A screen of crystals of four elements for a target formation energy

The target is a formation energy of -1.5010 eV/atom, within 0.1000 eV/atom. The candidates are 11 crystals of four elements. One candidate at a time is calculated with PBEsol in Quantum ESPRESSO 7.5. Earlier calculations provide the mean nearest-neighbour distance for all candidates. The table gives them.

```json
[
  {"candidate": "YSc2InN4", "structure": "C2/m", "mean nearest-neighbour distance (Å)": 2.27},
  {"candidate": "Mn2Cu2SbAs", "structure": "P4mm", "mean nearest-neighbour distance (Å)": 2.55},
  {"candidate": "LiCuAg2Se2", "structure": "P-6m2", "mean nearest-neighbour distance (Å)": 2.66},
  {"candidate": "CoNiCuRu", "structure": "F-43m", "mean nearest-neighbour distance (Å)": 2.48},
  {"candidate": "Rb2CuSbCl6", "structure": "P-3m1", "mean nearest-neighbour distance (Å)": 2.76},
  {"candidate": "Nb3SnPb2O9", "structure": "P4/mmm", "mean nearest-neighbour distance (Å)": 2.18},
  {"candidate": "Al4GaIn3O12", "structure": "R3", "mean nearest-neighbour distance (Å)": 1.92},
  {"candidate": "HfAlCoCu", "structure": "Pmm2", "mean nearest-neighbour distance (Å)": 2.46},
  {"candidate": "K3LiNb4O12", "structure": "R3m", "mean nearest-neighbour distance (Å)": 2.03},
  {"candidate": "AlIn2BAs4", "structure": "P3m1", "mean nearest-neighbour distance (Å)": 2.39},
  {"candidate": "Zr3Al2W3C4", "structure": "P3m1", "mean nearest-neighbour distance (Å)": 2.28}
]
```

Earlier results for crystals of four elements show a trend. Those with a larger mean nearest-neighbour distance mostly have a higher formation energy. This guides the choice of candidate. Candidate one is K3LiNb4O12. The calculated value is -2.6006 eV/atom. A result that is too low calls for a larger mean nearest-neighbour distance. The candidate Zr3Al2W3C4 has 2.28 Å. It yields -0.4732 eV/atom. The linear estimate from the last two results is a mean nearest-neighbour distance of roughly 2.16 Å. Nb3SnPb2O9, with 2.18 Å, is the closest of those left, and its result is -2.0470 eV/atom. The last two results, joined by a straight line, suggest a mean nearest-neighbour distance of about 2.21 Å. Among those left, YSc2InN4 (2.27 Å) is closest, and it gives -1.4394 eV/atom. This crystal is the one that was looked for.